Among 9 films with (110) faces that contain oxygen, find one with a surface energy of 1.15 J/m² to within 0.03 J/m². Each candidate needs its own SevenNet-l3i5+D3(BJ) calculation in SevenNet 0.13.0.

From earlier calculations we have the mean nearest-neighbour distance of all candidates. The table lists them.

```
candidate        crystal structure    film  mean nearest-neighbour distance (Å)
MgO(110)                 rock salt  18.0 Å                                2.075
TiO2(110)                   rutile  13.0 Å                                1.874
Ta2O5(110)                    Cmmm  11.1 Å                                1.912
HfSiO4(110)                  F-43m   5.9 Å                                1.688
In2Si2O7(110)                 C2/m  10.5 Å                                1.731
ZrHfO4(110)                 I4_1/a   7.1 Å                                2.032
Ca2Ti2MnO8(110)               C2/m  15.6 Å                                1.947
TaRhO4(110)                 I4_1md   9.5 Å                                1.940
GeO2(110)                   rutile  15.9 Å                                1.871
```

For films with (110) faces that contain oxygen, earlier results link mean nearest-neighbour distance and surface energy. Where the mean nearest-neighbour distance is larger, the surface energy is mostly higher too. That steers the search.

The first candidate is In2Si2O7(110). Its surface energy comes out at 1.03 J/m². That is too low. So we pick a crystal with a larger mean nearest-neighbour distance: TiO2(110), whose mean nearest-neighbour distance is 1.874 Å. It gives 0.77 J/m². So TiO2(110) moved us away from the target. The rule of thumb fails here, and the mean nearest-neighbour distance is not the whole story. The search goes on. A larger mean nearest-neighbour distance should bring the value up. So we try Ca2Ti2MnO8(110), at 1.947 Å. The result is 1.14 J/m². The search ends here. This crystal is the one.